We look for the share of Se replaced by S that gives Sb2Se3 (Pnma) a lattice parameter b of 3.846 Å, within 0.002 Å, using PBE+D3(BJ) calculations in VASP 6.6.1. The available runs cover 0, 33.3, 66.7, 91.7 and 100 % and nothing in between.

The search opens at 91.7 %, where the result is 3.853 Å. The result lies above the target, and one run cannot tell whether to raise or lower the setting. A second run at 66.7 % probes this and gives 3.887 Å. Drawing a straight line through the last two points puts the target near 96.8 %. The closest setting we can use is 100 %, and it yields 3.842 Å. No setting reaches the target of 3.846 Å. It lies between the results for the neighbouring settings 91.7 % and 100 %, but neither is within the tolerance. The closer of the two is 100 %, with 3.842 Å, and a straight line between the two results meets the target at about 97.0 %.

For reference, the runs appear below in the sequence in which they were made.

| share replaced (%) | b (Å) |
|---|---|
| 91.7 | 3.853 |
| 66.7 | 3.887 |
| 100 | 3.842 |